MgCdTe2 (P-4m2): the strain along [001] under uniaxial stress that gives the wanted uniaxial stress

For MgCdTe2 (P-4m2), the strain along [001] under uniaxial stress giving a uniaxial stress of -0.5 GPa (within 0.1 GPa) is determined by a series of PBEsol runs in VASP. Calculations are available for -2.4, -1.2, +1.2 and +2.4 % only.

The search is started at +2.4 %, which gives 0.5 GPa. So far the value is too high. -1.2 % is tried next, since more stretching needs more tensile stress. It gives -0.2 GPa. The target is estimated at about -2.7 % by a straight line through the last two points. A run at -2.4 %, the nearest available setting, gives -0.5 GPa. The target of -0.5 GPa is met within the tolerance, and the search is stopped.